At which pressure does the lattice parameter a of Al2Co (Cmmm) reach 4.0281 Å, within 0.0060 Å? I answer this with LDA calculations in Quantum ESPRESSO. The available settings are 0, 5, 10 and 15 GPa, and I have no runs between them.

I start at 15 GPa, which gives 3.9884 Å. So far the result is too low, and pressure usually shortens the lattice parameters. I therefore tried 5 GPa next and got 4.0622 Å. A straight line through the last two runs reaches the target at about 9.6 GPa. The nearest available setting is 10 GPa, which gives 4.0242 Å. With this, the search is done. The result is within the tolerance, and it took three runs.